Among 13 crystals of space group Pmmm that contain silicon, we look for a mean nearest-neighbour distance of 2.298 Å, within 0.020 Å. The mean nearest-neighbour distance of each candidate is calculated in turn, with PBE in CP2K.

To guide the search we use the mean atomic mass, already known for each candidate and listed below.

| candidate | mean atomic mass (u) |
|---|---|
| Zr2TaWSi4 | 82 |
| NiRu3Si8 | 49 |
| Zr2TaNbSi4 | 71 |
| HfNbSi2 | 82 |
| ZrHfSiGe | 93 |
| Ti2CdSi | 59 |
| ZrTi3Si4 | 43 |
| CoPd3Si8 | 50 |
| Ti3NbSi4 | 44 |
| Zr2TiNbSi4 | 54 |
| HfSiGe2O8 | 40 |
| Fe3NiSi8 | 38 |
| TiTaSi2 | 71 |

For crystals of space group Pmmm that contain silicon, earlier results give a useful rule: the mean atomic mass and the mean nearest-neighbour distance mostly rise together, so a higher mean atomic mass points to a larger mean nearest-neighbour distance. We let this guide the search. For ZrHfSiGe, our first candidate, the calculation gives 2.744 Å. That is too high, so we turn to a crystal with a lower mean atomic mass: Ti2CdSi, with 59 u. It gives 2.751 Å. The result for Ti2CdSi moved away from the target, against the rule of thumb. So mean atomic mass is not all that counts, and we carry on with the search. Since we are above the target, we move to a lower mean atomic mass. The candidate is Fe3NiSi8 (38 u), and it gives 2.311 Å. So this crystal fits the target within the tolerance, and we stop here.